**Minimum direct gap across crystals of space group I-4m2 and the search for a target value**

Using LDA in FLEUR, the minimum direct gap of 10 crystals of space group I-4m2 is calculated one at a time until one comes to 0.256 eV, within 0.060 eV. I should mention that the geometries were relaxed with PBEsol before these calculations were done. Below, each candidate is listed with its mean atomic mass, which was known beforehand.

```
candidate	mean atomic mass (u)
Zn3TeSe2	80.28
Al2GaN3	27.62
ZnCd2SeS2	72.22
MgCd2Te3	105.32
Mg3TeSe2	59.74
AlIn2As2P	72.91
Lu2ScInN4	70.72
Cd5Te3Se2	110.28
Ga2InP3	57.86
Zn2HgS3	71.25
```

The choice was guided by earlier results for crystals of space group I-4m2, where those with a higher mean atomic mass mostly had a smaller minimum direct gap.

Starting with Lu2ScInN4, the result was 0.504 eV. The result lies above the target. The next candidate was Zn3TeSe2, with a higher mean atomic mass of 80.28 u, and it gave 0.858 eV. Here the rule of thumb failed: Zn3TeSe2 moved the result away from the target. Other things besides the mean atomic mass play a part, and the search went on. Since the result is above the target, I moved to a higher mean atomic mass and took MgCd2Te3 (105.32 u), which gave 1.016 eV. With MgCd2Te3, the result went the wrong way, which shows that the mean atomic mass doesn't decide everything. I continued the search. Since the result is above the target, I moved to a higher mean atomic mass and took Cd5Te3Se2 (110.28 u), which gave 0.295 eV. That matches the target of 0.256 eV within the tolerance, so this is the crystal I was looking for. It took four runs to find it.